For Si4Ge11Sn (Pm), we search for the biaxial strain in the (010) plane that gives a density of 4.63 g/cm³ within 0.01 g/cm³. The runs use r2SCAN in VASP. Calculations are available only at -1, 0, +1 and +2 %.

We start at -1 %. This gives 4.78 g/cm³.

The current result is too high. It is known that stretching a crystal usually lowers its density. The search therefore moves to +1 %, which gives 4.63 g/cm³. The tolerance is met, and the search ends here.